## Biaxial strain in the (110) plane needed for TeSe2 (P4_32_12) to reach a target minimum direct gap

The task was to find the biaxial strain in the (110) plane at which the minimum direct gap of TeSe2 (P4_32_12) reached 0.818 eV, within 0.007 eV. This was determined with PBEsol calculations in SIESTA. Structural relaxation had been done separately, with PBE. Runs were possible only at -1, 0, +1 and +2 %.

The first run, at +1 %, gave 0.915 eV. This was too high. With only one run, the direction was not yet known, so a second run was made at 0 %. It gave 0.877 eV. The last two runs, joined by a straight line, indicated about −1.6 %. At −1 %, the closest available, the result was 0.816 eV. The tolerance was met, and the search ended here.